### Finding the pressure at which Na2S (antifluorite) reaches a target band gap

At which pressure does the band gap of Na2S (antifluorite) reach 2.61 eV, within 0.03 eV? This question is answered by calculations with PBEsol in VASP. The setup permits calculations at 0, 2, 4 and 8 GPa, and no other values can be chosen.

The first run, at 0 GPa, gives 2.44 eV. An extreme setting was tried first. Its result falls short of the target, which leaves settings on one side only. Next: 4 GPa, with 2.80 eV.

A linear estimate from the last two runs places the target near 1.9 GPa. We therefore run at 2 GPa, the closest setting available, and obtain 2.63 eV. This agrees with the target of 2.61 eV within the tolerance, which concludes the search after three runs.